Which of 10 crystals of three elements has an elastic constant C13 of 45.81 GPa, within 4.00 GPa? Calculations with PW91 in VASP answer this, one candidate at a time.

The table below gives the mean nearest-neighbour distance of every candidate, taken from earlier calculations.

```
candidate  structure  mean nearest-neighbour distance (Å)
AlB2N3         I-4m2                                1.654
AlGa2Sb3       I-4m2                                2.692
Mg2AsH        P4/mmm                                2.292
Cd2AsH        P4/mmm                                2.405
ScInSe3     P6_3/mmc                                2.685
AlGa2As3       I-4m2                                2.483
HfSiC2         P-4m2                                2.006
SnPbTe2       P4/mmm                                3.245
Si6GeSn          R3m                                2.424
MgZnSe2         R-3m                                2.708
```

Earlier results for crystals of three elements show that those with a larger mean nearest-neighbour distance mostly have a lower elastic constant C13. This guides the choice among the candidates.

1. We begin with MgZnSe2, for which the calculation gives 37.10 GPa.
2. To raise the result, a crystal with a smaller mean nearest-neighbour distance is chosen, namely ScInSe3 at 2.685 Å, and it yields 26.12 GPa.
3. Contrary to the rule of thumb, ScInSe3 takes the result further from the target, which shows that the mean nearest-neighbour distance is not the only factor at work. We continue the search all the same. As the last result is too low, we move to AlGa2As3, whose mean nearest-neighbour distance is smaller at 2.483 Å, and obtain 44.64 GPa.

That agrees with 45.81 GPa within the tolerance, so this crystal is the one we were looking for.